## Searching crystals that contain palladium for a target shear modulus

The search covers 11 crystals that contain palladium, looking for a shear modulus of 64.1 GPa with a tolerance of 2.0 GPa. Each candidate is calculated separately with optB88-vdW in CP2K.

For each candidate, the volume per atom is known from earlier calculations and appears in the following table.

| candidate | volume per atom (Å³) |
|---|---|
| ScPd3 (Cu3Au type) | 16.05 |
| LuPd2Sn (Heusler) | 19.23 |
| Zr2Pd (I4/mmm) | 20.29 |
| TiPdSn (half-Heusler) | 20.27 |
| PdTe (zinc blende) | 28.62 |
| ZrPdSn (half-Heusler) | 22.12 |
| PdTe (rock salt) | 22.77 |
| PdTe (NiAs type) | 22.89 |
| PdP2 (Pa-3) | 16.30 |
| TiPdGe (half-Heusler) | 17.82 |
| Hf2Pd (I4/mmm) | 19.47 |

Among crystals that contain palladium, a larger volume per atom mostly goes with a lower shear modulus, according to earlier results. The search uses this trend to pick the next candidate.

For TiPdSn, the first candidate, the result is 43.8 GPa. Since the result falls short of the target, the next choice is TiPdGe, whose volume per atom of 17.82 Å³ is smaller. It yields 46.6 GPa. A value that is too low calls for a smaller volume per atom, so ScPd3, whose volume per atom is 16.05 Å³, is calculated next, giving 62.8 GPa. With this result the crystal sought is found, and no further candidates are examined.